**Searching among films with (11-20) faces for a given ionisation energy**

The task is to find, among 9 films with (11-20) faces, a crystal whose ionisation energy is 5.86 eV, with a tolerance of 0.04 eV. Each candidate is calculated in turn using PBE+D3(BJ) in CP2K. The geometries were not relaxed with the method used here but beforehand with LDA.

The table below lists the band gap of each candidate, taken from earlier calculations.

```json
[
  {"candidate": "ZnTe(11-20)", "crystal structure": "wurtzite", "film": "8.5 Å", "band gap (eV)": 2.29},
  {"candidate": "La2AlGaO6(11-20)", "crystal structure": "R-3", "film": "5.4 Å", "band gap (eV)": 3.41},
  {"candidate": "Hg3TeS2(11-20)", "crystal structure": "P3m1", "film": "8.5 Å", "band gap (eV)": 0.74},
  {"candidate": "Cd2TeS(11-20)", "crystal structure": "P3m1", "film": "8.6 Å", "band gap (eV)": 1.72},
  {"candidate": "Hg2TeSe(11-20)", "crystal structure": "P3m1", "film": "4.4 Å", "band gap (eV)": 1.62},
  {"candidate": "ZnSiN2(11-20)", "crystal structure": "R3m", "film": "6.1 Å", "band gap (eV)": 1.45},
  {"candidate": "GaInSb2(11-20)", "crystal structure": "R3m", "film": "8.9 Å", "band gap (eV)": 0.69},
  {"candidate": "Al4C3(11-20)", "crystal structure": "R-3m", "film": "6.6 Å", "band gap (eV)": 1.41},
  {"candidate": "LiBSe2(11-20)", "crystal structure": "P3m1", "film": "5.3 Å", "band gap (eV)": 1.04}
]
```

Since earlier results for films with (11-20) faces show the ionisation energy mostly to be higher when the band gap is larger, the candidates are chosen with this in mind. For the first candidate, GaInSb2(11-20), the ionisation energy comes out at 4.56 eV. That is too low, so the next candidate is a crystal with a larger band gap: La2AlGaO6(11-20), whose band gap is 3.41 eV. It gives 5.86 eV. The result fits the target, so this is the crystal in question. In all, two runs were made.